The question for this part of the work was at what share of Te replaced by Se the lattice parameter c of Cd5Te4S (R3m) comes to 17.97 Å, within 0.05 Å. We answered it with r2SCAN calculations in VASP. The calculations could only be carried out at 0, 25, 62.5, 75 and 100 %, so the answer has to be read from these settings.

We began at 62.5 % and obtained 18.11 Å. Since the value was above the target and one run alone gave no indication of direction, we tried 75 % next and obtained 17.99 Å. Since this is within the tolerance, the search was complete.